For Zn2Hg2SeS3 (P3m1), the thickness of a film with (11-20) faces giving a mean nearest-neighbour distance of 2.389 Å within 0.002 Å is located with PBE calculations in Quantum ESPRESSO 7.5. Runs exist for 4.1, 6.1, 8.2 and 10.2 Å and for no other setting.

Starting at 10.2 Å, the result is 2.402 Å. The value from the first run, made at an extreme setting, exceeds the target. The search therefore moves to the settings on one side, starting with 6.1 Å, which gives 2.389 Å. The result matches the target of 2.389 Å within tolerance, and no further runs are needed.